The aim is to identify, among 9 crystals of space group R3m, a crystal whose elastic constant C44 is 57.3 GPa within 2.0 GPa. Candidates are calculated sequentially with PET-OMat-S, using UPET 0.3.1.

The candidates and their volume per atom, known from earlier calculations, are as follows.

```
candidate   volume per atom (Å³)
TaVWC2                      11.6
Ga3In2Sb5                   32.7
Mn2NiAuAs2                  17.4
Al2Ga2InN5                  12.1
Si9C                        18.4
Pb4TeSe2S                   30.5
Al5Sb3As2                   27.5
GaInAsP                     25.1
CrCuAsI                     22.7
```

Among crystals of space group R3m, a larger volume per atom has in earlier results mostly gone with a lower elastic constant C44, and the choice is made accordingly.

For the first candidate, GaInAsP, the elastic constant C44 comes out as 30.1 GPa.

This is below the target, so a crystal with a smaller volume per atom is taken next: Si9C, with a volume per atom of 18.4 Å³. It gives 58.0 GPa.

The target of 57.3 GPa is met by Si9C, which gives 58.0 GPa.